Searching over thickness of a hydrogen-capped film with (110) faces for a target minimum direct gap in SiC (zinc blende)

At which thickness of a hydrogen-capped film with (110) faces does the minimum direct gap of SiC (zinc blende) come to 2.47 eV, within 0.05 eV? I answered this with PBE calculations in SIESTA 5.4.2. The structures used here had already been relaxed with LDA. Runs can be done at 4.6, 6.1, 7.7 and 9.2 Å and at no other setting.

The search began at 7.7 Å, with a result of 2.21 eV. The result lies below the target, but one run says nothing about the direction, so I added a run at 9.2 Å. That gave 2.03 eV.

Wrong direction. On the other side, at 6.1 Å, I got 2.49 eV. Since this lies within the tolerance, no further runs were needed. The search took three runs in total.